Selecting among crystals that contain silver by mean nearest-neighbour distance

Which of 13 crystals that contain silver has a mean nearest-neighbour distance of 2.6131 Å, within 0.0200 Å? We answer this by calculating the mean nearest-neighbour distance of one candidate after another with PET-OMat-S in UPET 0.3.1.

The mean atomic mass of each candidate is already known and is listed below.

```json
[
  {"candidate": "Cs2Ag2IBr5", "structure": "Fmm2", "mean atomic mass (u)": 100.80},
  {"candidate": "Cu2AgSn", "structure": "F-43m", "mean atomic mass (u)": 88.42},
  {"candidate": "NiCuAgSn", "structure": "Pmn2_1", "mean atomic mass (u)": 87.20},
  {"candidate": "SrAgOF", "structure": "P4/nmm", "mean atomic mass (u)": 57.62},
  {"candidate": "Co3Ag3Sn2", "structure": "R-3m", "mean atomic mass (u)": 92.23},
  {"candidate": "Ti2Cu5AgMo2", "structure": "P4mm", "mean atomic mass (u)": 71.32},
  {"candidate": "GaAg6Sn", "structure": "P-6m2", "mean atomic mass (u)": 104.46},
  {"candidate": "LaAgAu", "structure": "P-6m2", "mean atomic mass (u)": 147.92},
  {"candidate": "Al2Cd4AgIr", "structure": "R3m", "mean atomic mass (u)": 100.46},
  {"candidate": "AgAuPt3", "structure": "P-1", "mean atomic mass (u)": 178.02},
  {"candidate": "CsAg3O2", "structure": "P-3m1", "mean atomic mass (u)": 81.42},
  {"candidate": "LaMgAg2", "structure": "Heusler", "mean atomic mass (u)": 94.74},
  {"candidate": "Cu2AgPt", "structure": "R-3m", "mean atomic mass (u)": 107.51}
]
```

For crystals that contain silver, earlier results indicate that the mean nearest-neighbour distance is mostly larger where the mean atomic mass is higher. This trend guides the search.

1. For SrAgOF, the first candidate, the mean nearest-neighbour distance comes out as 2.4901 Å.
2. Since the result falls short of the target, the next candidate has a higher mean atomic mass. This is Ti2Cu5AgMo2 (71.32 u), which gives 2.6053 Å.

This crystal is therefore the one sought, found after two runs.